## Tuning the volume per atom of InSb (zinc blende) by uniaxial strain along x

This search looks for the uniaxial strain along x at which InSb (zinc blende) has a volume per atom of 34.89 Å³, within 0.10 Å³. Each run uses r2SCAN in the unnamed code. Runs are available only at -1.56, 0, +0.17 and +1.59 %.

The first run, at 0 %, gives 35.24 Å³. So far the result is too high. Because stretching a crystal usually gives it more volume, the search moved to −1.56 %. That run gave 34.69 Å³. The settings −1.56 % and 0 % are neighbours. The target of 34.89 Å³ lies between their results. Neither result is within the tolerance. The closer one is −1.56 %, with 34.69 Å³. A straight line between the two results reaches the target at about −0.99 %.